### Finding the strain along [001] under uniaxial stress that gives TiSn3Se4S4 (C2/m) a chosen uniaxial stress

Calculations with PBEsol in GPAW 26.7.0 are used to find the strain along [001] under uniaxial stress at which the uniaxial stress of TiSn3Se4S4 (C2/m) comes to −0.66 GPa, within 0.20 GPa. Calculations can be run only at the settings -2.4, -1.2, +1.2 and +2.4 %, so the answer has to be taken from among these values.

At −2.4 %, the first run yields −1.54 GPa. Here the value is too low, and more stretching needs more tensile stress. This points to +1.2 % as the next setting, which yields 0.78 GPa. The last two results, joined by a straight line, reach the target at about −1.0 %. A run at −1.2 %, the nearest setting, gives −0.78 GPa. This meets the target of −0.66 GPa within the tolerance, and no further runs are needed.